The aim here is to find the biaxial strain in the (110) plane for which AlAgTe2 (I-42d) has a band gap of 1.717 eV, to within 0.008 eV. Calculations were carried out with the unnamed code at the r2SCAN+D3(BJ) level. Runs are available at -1.6, -0.8, 0, +0.8 and +1.6 % and at no other settings.

Starting at +1.6 %, we obtain 1.693 eV. Since the first run was made at an extreme setting and the value obtained was too low, the remaining settings all lie on one side. Of these, 0 % is the next, and it gives 1.767 eV.

The last two values, joined by a straight line, point to about +1.08 %. Since +0.8 % is the closest available setting, it was used next and gives 1.731 eV. Between the neighbouring settings +0.8 % and +1.6 % the result passes through the target of 1.717 eV, but neither setting itself comes within the tolerance. The best available result is therefore that for +0.8 %, 1.731 eV. On a linear interpolation, the target corresponds to about +1.09 %.